The search covers 11 crystals of space group P-3m1, with a target elastic constant C44 of 25 GPa and a tolerance of 5 GPa. Calculations are made with LDA in GPAW, one candidate at a time.

From previous calculations, the volume per atom is available for each candidate. These values are given below.

| candidate | volume per atom (Å³) |
|---|---|
| BaMg2Sb2 | 30.6 |
| BaMg2As2 | 25.7 |
| BaCa2Bi2 | 38.0 |
| TaMoC2 | 10.6 |
| Mg2SnS3 | 19.1 |
| CdPb2Se3 | 25.3 |
| Y3C2Br | 18.3 |
| BaMg2Bi2 | 32.3 |
| Ba2SnS3 | 28.5 |
| TaNbC2 | 11.3 |
| Be2CuAs2 | 13.7 |

For crystals of space group P-3m1, earlier calculations indicate that the elastic constant C44 is mostly lower where the volume per atom is larger. Candidates are selected with this in mind.

The first candidate is Mg2SnS3, with an elastic constant C44 of 52 GPa. Too high. A larger volume per atom is chosen next, that of BaMg2As2 (25.7 Å³), which yields 44 GPa. Since the value is too high, BaMg2Sb2 is calculated next for its larger volume per atom of 30.6 Å³. The result is 31 GPa. The linear estimate based on the last two results is a volume per atom of 32.9 Å³. BaMg2Bi2, with 32.3 Å³, is the closest candidate left, and 27 GPa is obtained. With four runs made in total, this crystal is identified as the one sought.